At which share of Al replaced by In does the lattice parameter c of AlN (wurtzite) come to 5.474 Å, within a tolerance of 0.040 Å? Calculations with PBE, carried out in Quantum ESPRESSO, are used to answer this. Runs were possible at 0, 25, 50, 75 and 100 % only, and the discussion below is confined to these settings.

The first calculation, at 100 %, gives 5.777 Å. With the initial run placed at the end of the range and its result lying above the target, every remaining candidate setting lies on a single side. Of these, 75 % is taken next, and it gives 5.648 Å. A linear estimate based on the last two runs places the target near 41 %. The closest setting that can be used is 50 %, and there the result is 5.494 Å. The deviation from the target is within the tolerance. The search is accordingly complete after three runs.